Suppose we want the strain normal to the plane of GeSb2S4 (R-3m) to be -1.07 %, within 0.10 %. At which biaxial strain in the (0001) plane does this happen? We find out through calculations with rVV10, run in the unnamed code. Only -1, -0.5, +0.5 and +1 % are available as settings for the runs, and any answer must be chosen from among them.

Our first calculation, at -0.5 %, yields 0.53 %.

Since the result so far is too high and since a crystal that is stretched in a plane usually gets thinner across it, the sensible next step is +1 %. Running it gives -1.09 %.

That result is close enough to the target, -1.07 %, and the search ends after two runs.

By interpolating between our results, we find that exactly -1.07 % corresponds to about +0.981 %.